This search covers 10 point defects in crystals that contain arsenic and looks for a change in volume per atom of -1.62 % within 0.10 %, using LDA as implemented in VASP for one candidate after another. Earlier calculations give the distance to the site's neighbours for each candidate, as listed below.

```
candidate   crystal structure                                                              defect  mean distance to neighbours (Å)
Ga6As5P                  P3m1                                          Be-doped, cell of 36 atoms                           2.2253
La3YAs4                I4/mmm                                          Hf-doped, cell of 32 atoms                           2.8235
Cd2AsBr                   R3m                                          Cu-doped, cell of 28 atoms                           2.2702
Ga3AsPN                  P3m1                                          Si-doped, cell of 24 atoms                           2.3117
Ga2AsP                     Pm                                           C-doped, cell of 24 atoms                           2.0198
AlInAsP                   R3m                                          Se-doped, cell of 28 atoms                           2.5991
Ta2Nb2AsP3                 C2                                          Ti-doped, cell of 32 atoms                           2.5060
Al3As2P                  P3m1                                          Ti-doped, cell of 36 atoms                           2.4547
AlGaSbAs                 P3m1  Se-doped, −2% biaxial strain in the (0001) plane, cell of 36 atoms                           2.5134
Ga2InSbAs2               P3m1                                                              25% Te                           2.8336
```

To pick candidates we lean on earlier results for point defects in crystals that contain arsenic: those with a larger distance to the site's neighbours mostly have a larger change in volume per atom. First up is Si-doped Ga3AsPN, with a result of 0.25 %. Above target, so we go to Be-doped Ga6As5P, whose distance to the site's neighbours is smaller at 2.2253 Å. Result: -1.67 %. Target reached: Be-doped Ga6As5P comes out at -1.67 %, close enough to -1.62 %.